Which of 14 point defects in crystals that contain molybdenum has a change in volume per atom of 2.2 %, to within 0.2 %? Calculations with PET-OMat-S+D3(BJ) in UPET 0.3.1, one candidate at a time, answer this. The distance to the site's neighbours of each candidate is already known from earlier calculations and is listed below.

```
candidate	crystal structure	defect	mean distance to neighbours (Å)
MoSe2	P6_3/mmc	W-doped, −3% biaxial strain in the (0001) plane, cell of 24 atoms	2.514
MoSnS4	P-6m2	Cu-doped, cell of 24 atoms	2.420
WMoS4	P-6m2	In-doped, −3% biaxial strain in the (0001) plane, cell of 24 atoms	2.538
WMo3Te4Se4	P3m1	I-doped, cell of 36 atoms	2.713
MoSeS	P6_3mc	N-doped, cell of 24 atoms	2.003
WMo3TeSe7	Cm	As-doped, cell of 24 atoms	2.566
WMo3TeS7	P3m1	Sb-doped, cell of 36 atoms	2.823
WMo3Se2S6	Pm	8.33% Bi	2.862
WMoTe2Se2	P3m1	Sb-doped, cell of 24 atoms	2.845
WMoSeS3	P3m1	Re-doped, cell of 24 atoms	2.395
MoTeS	P6_3mc	25% N	2.036
W2Mo2TeS7	P3m1	As-doped, cell of 36 atoms	2.569
CaMoO4	I4_1/a	V-doped, cell of 48 atoms	1.757
MoS2	P6_3/mmc	Bi-doped, +3.6% biaxial strain in the (0001) plane, cell of 24 atoms	2.848
```

Among point defects in crystals that contain molybdenum, a larger distance to the site's neighbours has mostly gone with a larger change in volume per atom in earlier results. We use this to choose the next candidate.

For MoTeS with 25% N, the first candidate, the calculated change in volume per atom is -3.9 %.

The result is too low. Choosing a larger distance to the site's neighbours, we take Bi-doped MoS2, whose distance to the site's neighbours is 2.848 Å, and get 2.2 %.

This is the crystal we were looking for, so the search ends here.